# Which biaxial strain in the (0001) plane gives SiPbC2 (P3m1) the band gap I wanted

At what biaxial strain in the (0001) plane does SiPbC2 (P3m1) reach a band gap of 1.09 eV, within 0.01 eV? I worked it out with HSE06@PBE calculations in GPAW. All geometries had been relaxed with PBE before I ran these calculations. Runs are only possible at -3, -2, -1 and 0 %, so I'll stick to those.

First I tried −2 %. That gives 1.22 eV. This is above the target, but one run isn't enough to know where to go, so the second run was at 0 %, giving 1.37 eV. A straight line through the last two runs reaches the target at about −3.7 %. The nearest setting I can use is −3 %, which gives 1.09 eV. This is close enough to 1.09 eV, so no further runs were needed.